Locating a target lattice parameter a for NiRuGe2 (Pmn2_1) by scanning the pressure

This work finds, by r2SCAN calculations with GPAW 26.7.0, the pressure for which the lattice parameter a of NiRuGe2 (Pmn2_1) equals 3.13 Å to within 0.01 Å. The accessible settings are limited to 0, 5, 10 and 15 GPa.

Initially, at 10 GPa, the value is 3.09 Å. Because pressure usually shortens the lattice parameters, a result that is too low points to 0 GPa as the next setting. This run gives 3.17 Å. Linear estimation from the last two points suggests about 5.0 GPa, so 5 GPa is run next, yielding 3.13 Å. Since this matches the target of 3.13 Å within the tolerance, no further runs are needed.